Search over strain along [010] under uniaxial stress for GeSnO4 (Cmmm). Target band gap: 1.659 eV ± 0.008 eV. Method r2SCAN, program VASP. The available settings are -1.5, -0.75, 0, +0.75 and +1.5 %, and no others can be run.

The starting run, at 0 %, yields 1.731 eV. Too high, and the direction is not yet known. Second run at −0.75 %: 1.768 eV. A straight line through the last two runs reaches the target near +1.46 %. Nearest available setting +1.5 % gives 1.656 eV. Close enough to the target of 1.659 eV. Search finished.